A crystal is sought among 10 crystals of space group Pnnm whose band gap lies within 0.020 eV of 1.761 eV. The candidates are calculated in turn with PBE, run in VASP 6.6.1.

Earlier calculations give the following values of formation energy for the candidates.

```
candidate  formation energy (eV/atom)
La4N2O3                        -2.432
In2B                            0.605
FeHSe2                         -0.096
FeSe2                          -0.360
FeAs2                          -0.266
RuSb2                          -0.232
FeP2                           -0.561
RuAs2                          -0.383
CrB4                           -0.311
FeSb2                          -0.031
```

For crystals of space group Pnnm, earlier results suggest that a higher formation energy usually comes with a smaller band gap, so the choice follows that trend.

The first candidate is FeSb2. Its band gap comes out as 0.000 eV.

A candidate with a lower formation energy should bring the value up. The next one is La4N2O3, whose formation energy is -2.432 eV/atom, and it gives 1.752 eV.

Since this value is within the tolerance of the target, the crystal is the one sought, found after two runs.